# Notes on pressure and the target volume per atom of NaAlBrN (R3m)

The volume per atom of NaAlBrN (R3m) should come to 20.593 Å³ (tolerance 0.100 Å³). The pressure is varied, and each setting is calculated with PBEsol in VASP 6.6.1. Runs can be done only at 0, 1, 2 and 3 GPa.

Run 1, at 2 GPa, yields 21.231 Å³. Pressure lowers the volume per atom. With the value too high, that points to 3 GPa as the next setting. Result: 20.589 Å³. That is within the tolerance of the target, so the search stops here.